The aim was to identify the biaxial strain in its plane at which TaNbPdS6 (single layer) has a film height of 3.610 Å, within 0.006 Å. To this end, MACE-MPA-0 calculations were carried out with MACE. No runs are possible at settings other than 0, +1, +2 and +3 %.

At 0 %, a value of 3.693 Å was obtained. The first run sat at the edge of the available settings and exceeded the target. The search therefore moved inward to +1 %, where the result was 3.651 Å. A linear estimate based on the last two results places the target near +2.0 %. The closest available setting is +2 %, at which 3.610 Å was obtained. With this value, the target is reproduced within the tolerance, and the search was terminated.